Matching the volume per atom of Sb (R-3m) to a goal through the strain along [11-20] under uniaxial stress

We want to find the strain along [11-20] under uniaxial stress at which Sb (R-3m) has a volume per atom of 31.676 Å³, give or take 0.005 Å³. To find it, we run r2SCAN calculations in the unnamed code. The available settings are limited to 0, +0.5, +1 and +1.5 %.

Starting at 0 %, the result is 31.604 Å³. Our current value is too low, and stretching a crystal usually gives it more volume. The search therefore moves to +1 %, which gives 31.674 Å³. That is within the tolerance, so the search ends here.